Among 12 crystals with the rock-salt structure, one is sought whose volume per atom equals 9.5 Å³ within 0.7 Å³. The candidates are calculated one after the other with r2SCAN in the unnamed code.

The table below lists the mean atomic mass of each candidate, which is already known.

\begin{tabular}{lr}
\hline
candidate & mean atomic mass (u) \\
\hline
HgTe & 164 \\
WC & 98 \\
YSi & 58 \\
BaO & 77 \\
SnSe & 99 \\
MgO & 20 \\
MgTe & 76 \\
MgSe & 52 \\
PbS & 120 \\
YN & 51 \\
TaC & 96 \\
MgS & 28 \\
\hline
\end{tabular}

Earlier results for crystals with the rock-salt structure show that those with a higher mean atomic mass mostly have a larger volume per atom. This guides the choice of candidates.

The first crystal calculated is BaO, with a result of 21.3 Å³.

The value is too high. Taking MgO next, whose mean atomic mass is 20 u and thus lower, gives 9.3 Å³.

The result matches the target of 9.5 Å³ within the tolerance, so this crystal is the one looked for, found after two runs.